This search covers 12 crystals of space group Fmm2. It seeks a mean nearest-neighbour distance of 2.1461 Å (tolerance 0.0300 Å) and calculates it with PBEsol in VASP for one candidate at a time. Known mean atomic masses of the candidates:

```
candidate	mean atomic mass (u)
Mg6SbAs2P	44.8
CdCu2SnSe2S2	72.5
Co3PdB2	50.8
Ga2Tl2TeSe2S	108.2
Sc2Ag2TeSe3	83.8
ZrTa2MoSi2	100.9
Ag12SnSb3	111.2
In2AuSn2	132.8
Al2Ni3Cu2Rh	57.5
TaNbW6Si6Ge2	105.7
Si2GePb2C3	72.4
Al2B2SbP3	36.3
```

Guide for crystals of space group Fmm2, from earlier results: a higher mean atomic mass mostly comes with a larger mean nearest-neighbour distance. First: Al2Ni3Cu2Rh, with a mean nearest-neighbour distance of 2.5078 Å. Too high, so next is Al2B2SbP3, with its lower mean atomic mass (36.3 u). It comes out at 2.1417 Å. The match to 2.1461 Å identifies this crystal as the one sought. Two runs were made in all.